Which biaxial strain in the (010) plane gives HfWO5 (Pmn2_1) a strain normal to the plane of -0.52 %, within 0.05 %? This is determined with PBEsol in VASP. Calculations can be run at -1, -0.5, +0.5 and +1 % only.

First run at -1 %: 0.52 %. So far the result is too high, and because a crystal that is stretched in a plane usually gets thinner across it, the search moves to -0.5 %: 0.26 %. A linear estimate through the last two results gives about +1.00 %. Nearest available is +1 %: -0.50 %. The result is within the tolerance, and the search stops.